For In3AsP2 (Cc), we want a volume per atom of 26.24 Å³ (within 0.01 Å³) and ask which strain along [001] under uniaxial stress gives it. Calculations with PBEsol in Quantum ESPRESSO 7.5 were used to find out. The runs were limited to -1, -0.5, 0, +0.5 and +1 %, so no other settings were available to us.

At -1 %, the result is 26.12 Å³.

So far the value is too low. We know that stretching a crystal usually gives it more volume, so the next step was 0 %, which gave 26.23 Å³. We stopped here, since this result is within the tolerance. In total the search took two runs.